Among 10 crystals that contain silicon, a crystal with a Debye temperature of 301.84 K (tolerance 10.00 K) is sought. Candidates are calculated one after the other with PBEsol using the unnamed plane-wave code.

The table below lists the candidates together with their volume per atom, as obtained in earlier calculations.

| candidate | volume per atom (Å³) |
|---|---|
| NbWSi4 (C2/m) | 13.891 |
| HfZn2SiO6 (R3) | 9.938 |
| Si3Sn (R3m) | 23.323 |
| Ti2TaMoSi4 (Pmm2) | 14.746 |
| TiNi4SiO8 (F-43m) | 9.656 |
| LaTaSiGeO8 (I-4m2) | 12.136 |
| HfTiSi2S8 (I-4m2) | 19.679 |
| TiTaSi2 (R-3m) | 16.247 |
| SiGe3Sn2 (Imm2) | 25.867 |
| Mn3Fe6Si2Ge (Immm) | 10.692 |

Among crystals that contain silicon, those with a larger volume per atom have mostly been found to have a lower Debye temperature. The choice is guided accordingly.

Starting with Mn3Fe6Si2Ge, the result is 466.62 K.

Too high a value calls for a larger volume per atom, and HfTiSi2S8, with 19.679 Å³, is calculated next, yielding 427.39 K.

As the value lies above the target, SiGe3Sn2 is selected, having a larger volume per atom of 25.867 Å³. It gives 299.61 K.

This crystal is accordingly taken as the one that was looked for, and no further crystals are examined.